This section concerns the biaxial strain in the (001) plane needed for the band gap of GdBi2ClO4 (P4/mmm) to reach 2.604 eV, within a tolerance of 0.020 eV. I ran HSE06 calculations in the unnamed code at successive settings. Calculations can be carried out only at the following settings: -3, -2, -1 and 0 %.

I began at 0 % and obtained 2.361 eV.
My first run, at an end of the range of settings, fell short of the target. With every remaining setting on one side of it, I continued with -1 % and obtained 2.481 eV.
A linear estimate from the last two runs places the target near -2.0 %. I therefore ran at -2 %, the closest setting available, and obtained 2.606 eV.
This meets the target: at -2 % the value is 2.606 eV, reached after three runs.